Using MS2 in GPAW, we go through 11 crystals that contain mercury one by one, looking for a density of 9.6 g/cm³ within 0.2 g/cm³. Below is the mean atomic mass for all candidates, known before the search starts.

```
candidate         mean atomic mass (u)
ZnCdHgSe3 (P3m1)                102.55
HgSe (rock salt)                139.78
CaHg (CsCl type)                120.33
Hg2TeSe (R3m)                   151.94
HgSe (wurtzite)                 139.78
ZnCdHgTe3 (P3m1)                126.86
Hg4TeSeS2 (Cm)                  134.13
Zn5HgS6 (Pm)                     59.99
LiHg (CsCl type)                103.77
Zn3Cd2HgS6 (Pm)                  67.83
LaHg (CsCl type)                169.75
```

In earlier results for crystals that contain mercury, the ones whose mean atomic mass is higher mostly have a density that is higher, so the mean atomic mass is a useful guide here.

First up is HgSe (wurtzite), with a density of 7.9 g/cm³. Below the target. LaHg has a higher mean atomic mass, 169.75 u, and gives 9.7 g/cm³. This crystal meets the requirement, which finishes the search after two runs.